Among 10 gold-doped crystals, one is sought whose substitution energy equals 2.0 eV, to within 0.4 eV. Candidates are calculated one after another with r2SCAN+D3(BJ)-ATM, using the unnamed code. The distances to the site's neighbours of the candidates are known from previous calculations and are given below.

```
candidate	crystal structure	defect	mean distance to neighbours (Å)
Ca2SnO4	Pbam	Au-doped, cell of 28 atoms	2.15
CdSiAs2	I-42d	Au-doped, cell of 40 atoms	2.54
ZrO2	P4_2/nmc	Au-doped, cell of 48 atoms	2.00
Si3N4	P31c	Au-doped, cell of 28 atoms	2.08
Ta2O5	Cmmm	Au-doped, cell of 28 atoms	1.97
MgGeP2	I-42d	Au-doped, cell of 40 atoms	2.44
SrTiO3	I4/mcm	Au-doped, cell of 40 atoms	2.04
LiTaO3	R3c	Au-doped, cell of 70 atoms	1.99
TiSe2	CdI2 type	Au-doped, cell of 27 atoms	2.62
ZnCu2SiSe4	I-4	Au-doped, cell of 32 atoms	2.54
```

Among gold-doped crystals, previous calculations indicate that a larger distance to the site's neighbours generally accompanies a lower substitution energy. The search is directed accordingly.

1. For Au-doped Ta2O5, the first candidate, the substitution energy is found to be 13.1 eV.
2. Since the value exceeds the target, the search turns to a crystal with a larger distance to the site's neighbours, namely Au-doped CdSiAs2 (2.54 Å). The result is 1.1 eV.
3. This result is too low, so a crystal with a smaller distance to the site's neighbours is taken next: Au-doped Ca2SnO4, whose distance to the site's neighbours is 2.15 Å. It gives 6.0 eV.
4. The last two results, taken along a straight line, suggest a distance to the site's neighbours near 2.47 Å. Among those not yet calculated, Au-doped MgGeP2 comes closest at 2.44 Å. Its result is 1.9 eV.

This crystal thus satisfies the condition of the search, which ends here.